At which pressure does the minimum optical phonon frequency of MnPtSn (half-Heusler) reach 182.0 cm⁻¹, within 2.0 cm⁻¹? We answered this with calculations using PBEsol in the unnamed plane-wave code. The available runs are restricted to 0, 3, 6 and 12 GPa, and intermediate settings were not computed.

Starting at 0 GPa, we obtain 169.4 cm⁻¹.

With the first run at an extreme setting giving too low a value, there was only one way to go, and 6 GPa was run next, giving 185.7 cm⁻¹.

With the target between the values at 0 GPa and 6 GPa, we tried 3 GPa, between the two, which yields 178.1 cm⁻¹.

Since the target of 182.0 cm⁻¹ lies between the results for 3 GPa and 6 GPa, which are neighbours among the available settings, and neither is within the tolerance, the search finds no suitable setting. The best is 6 GPa with 185.7 cm⁻¹. A straight line through both results meets the target near 4.5 GPa.